# Finding the pressure that gives Si5GeN8 (R-3m) the wanted band gap

This page tracks a search: what pressure brings the band gap of Si5GeN8 (R-3m) to 3.690 eV, to within 0.006 eV? The calculations use HSE06@PBE in GPAW. We take the structures from an earlier relaxation with PBE. Only 0, 1.5, 3 and 6 GPa are available as settings for the runs.

We begin with 0 GPa, which gives 3.632 eV.

Our first run sits at an extreme setting, and its value comes out too low. Only settings on one side remain, so we try 1.5 GPa next, which gives 3.658 eV.

A straight line through the last two points meets the target at roughly 3.3 GPa. At 3 GPa, the nearest setting, we get 3.687 eV.

The result falls within the tolerance, and we stop after three runs.

Here are all of these runs in one table, in the order we ran them.

\begin{tabular}{lr}
\hline
pressure (GPa) & band gap (eV) \\
\hline
0 & 3.632 \\
1.5 & 3.658 \\
3 & 3.687 \\
\hline
\end{tabular}